### The band gap of Sc2SeO2 (I4/mmm) and the pressure needed to reach a given value

The question for Sc2SeO2 (I4/mmm) is this: at which pressure does its band gap come to 1.200 eV, within 0.004 eV? Calculations with AM05 in Elk 10.4.9 will tell us. All crystal structures had first been relaxed with PBEsol, and the calculations were then carried out on those structures. In answering this, we are restricted to the settings at which a run can be made, namely 0, 3, 6 and 9 GPa.

The search opens with a run at 3 GPa, which gives 1.173 eV. The value is below the target, but from one run alone we cannot tell in which direction to go. A second run at 6 GPa gives 1.202 eV. This meets the target of 1.200 eV within the tolerance, which brings the search to an end.